A crystal with a chosen work function among films with (101) faces

The task in this entry is to find, among 13 films with (101) faces, one whose work function is 3.9 eV within 0.1 eV. Each candidate is calculated separately with r2SCAN in VASP. I list the mean nearest-neighbour distance of each candidate as found in earlier calculations.

| candidate | crystal structure | film | mean nearest-neighbour distance (Å) |
|---|---|---|---|
| Cd(101) | I4/mmm | 13.9 Å | 2.98 |
| PtO(101) | P4_2/mmc | 8.0 Å | 2.01 |
| BaRh2As2(101) | I4/mmm | 3.8 Å | 2.56 |
| CuO(101) | P4_2/mmc | 7.6 Å | 1.86 |
| Zr2Ni(101) | I4/mcm | 6.0 Å | 2.60 |
| BaRu2As2(101) | I4/mmm | 11.8 Å | 2.60 |
| BaIr2B2(101) | I4/mmm | 11.1 Å | 2.25 |
| NiMo2(101) | I4/mcm | 5.5 Å | 2.43 |
| Ta2Mo5(101) | I4/mmm | 9.4 Å | 2.64 |
| W2B(101) | I4/mcm | 9.0 Å | 2.32 |
| Zr2Ir(101) | I4/mcm | 6.4 Å | 2.67 |
| NiSi(101) | P4/mmm | 10.1 Å | 2.40 |
| TlNi2S2(101) | I4/mmm | 10.7 Å | 2.34 |

Earlier results for films with (101) faces show that those with a larger mean nearest-neighbour distance mostly have a smaller work function, and I use this to guide the choice. I start with TlNi2S2(101) and obtain 4.8 eV. The value exceeds the target. Next comes Zr2Ir(101), with a larger mean nearest-neighbour distance of 2.67 Å, and it gives 3.8 eV. This is the crystal I was looking for.